The biaxial strain in the (100) plane at which NiCu3 (Cmmm) reaches the wanted density

Our aim was to tune the biaxial strain in the (100) plane until the density of NiCu3 (Cmmm) came within 0.020 g/cm³ of 8.958 g/cm³. All runs were done in GPAW with PBE. Only the settings -2.4, -1.2, 0, +1.2 and +2.4 % were possible for the runs.

The run at +2.4 % comes out at 8.595 g/cm³. So far the value is too low. We know that stretching a crystal usually lowers its density, so the next step was +1.2 %, which gave 8.725 g/cm³.

A straight line through the last two runs reaches the target at about −1.0 %. The nearest setting we can use is −1.2 %, and it gives 8.961 g/cm³. That is within the tolerance, so the search stops here.

Below is a table of all the runs mentioned above, kept in the order in which they were run.

```
strain (%)  density (g/cm³)
2.4                   8.595
1.2                   8.725
−1.2                  8.961
```